We next determine the share of Cd replaced by Ca that gives CdO (rock salt) a Grüneisen parameter of 1.978, within 0.020, through a series of PBEsol calculations in VASP 6.6.1. Runs are available at 0, 25, 50, 75 and 100 % and at no other settings.

A first run at 50 % returns 1.774.

This is too low. We needed a second point to see which direction helps and chose 0 %, which gives 1.971. This is close enough to 1.978 to satisfy the tolerance, and the search stops at this point.